The aim is to find the pressure that brings the lattice parameter b of ZrPt3Si3Ge (Pm) to 3.800 Å, within 0.001 Å. Each run is a PBEsol calculation in GPAW 26.7.0. For reference, the available settings are 0, 4, 8 and 12 GPa, and no others.

The first run, at 0 GPa, gives 3.828 Å.

So far the result is too high, and pressure usually shortens the lattice parameters. The search therefore continues with 4 GPa, and the value becomes 3.817 Å.

From the last two runs, a linear estimate gives roughly 10.2 GPa. The next run is at 12 GPa, the nearest available setting, with a result of 3.800 Å.

The result meets the target within the tolerance, which ends the search after three runs.